### Tuning the density of ZrSiC2 (R3m) by biaxial strain in the (0001) plane

The question is at which biaxial strain in the (0001) plane the density of ZrSiC2 (R3m) reaches 4.317 g/cm³, within 0.010 g/cm³. We answer it with PBE calculations in CP2K. Keep in mind that the calculations are available at 0, +1.5, +3 and +4.5 % and at no other settings.

A first calculation at 0 % returns 4.408 g/cm³. At this point the result is too high. It is known that stretching a crystal usually lowers its density. Following that, the next run uses +3 %, and the value there is 4.221 g/cm³. A straight line through the last two runs reaches the target at about +1.5 %. The nearest available setting is +1.5 %, which gives 4.312 g/cm³. That result is close enough to the target, and the search ends.